For TiRh (P4/mmm), we ask which biaxial strain in the (001) plane gives a Fermi velocity of 3.353 ×10⁵ m/s, with a tolerance of 0.010 ×10⁵ m/s, and answer it with PBE runs in CP2K 2026.2. Runs can be performed at 0, +1.2, +2.4 and +3.6 %, but not at any intermediate setting.

At +2.4 %, the first result is 3.421 ×10⁵ m/s. The value is above the target. A second run at 0 % is needed to find the direction, and gives 3.564 ×10⁵ m/s. The last two runs suggest, on a straight line, a setting of about +3.5 %. We use +3.6 % and get 3.350 ×10⁵ m/s. That result meets the target of 3.353 ×10⁵ m/s within the tolerance, and we stop after three runs.